### Matching a required bulk modulus within a set of crystals that contain tin

The objective was a bulk modulus of 190 GPa, within 5 GPa, from one of 14 crystals that contain tin. Candidates were calculated one after another in SIESTA with vdW-DF-cx.

Previously calculated volumes per atom of the candidates are listed below.

| candidate | structure | volume per atom (Å³) |
|---|---|---|
| SnTe2 | R-3m | 31.685 |
| SnSeS | P2/m | 24.218 |
| SrCdSnH2 | P3m1 | 18.606 |
| Sn2PbSe2S | P3m1 | 27.120 |
| ZnCuAgSnS4 | I-4 | 21.549 |
| SnSe2 | CdI2 type | 25.778 |
| HfSnC2 | P-4m2 | 16.243 |
| SnS2 | R-3m | 23.253 |
| SnO2 | fluorite | 11.399 |
| LiMgPtSn | F-43m | 17.059 |
| OsSnSe | Pmn2_1 | 20.102 |
| GeSn | zinc blende | 29.613 |
| Sn3N4 | Fd-3m | 13.811 |
| Si3Sn | P-4m2 | 23.906 |

Among crystals that contain tin, earlier data showed volume per atom and bulk modulus mostly moving in opposite directions: a larger volume per atom usually meant a lower bulk modulus. Candidates were picked accordingly.

Run one was done for GeSn and gave 52 GPa. To bring the value up, a smaller volume per atom was needed. Sn3N4, at 13.811 Å³, was calculated and returned 152 GPa. With the result too low, the search moved to a smaller volume per atom: SnO2 (11.399 Å³), which gave 190 GPa. The search ended with SnO2, whose result of 190 GPa met the target. It required three runs in all.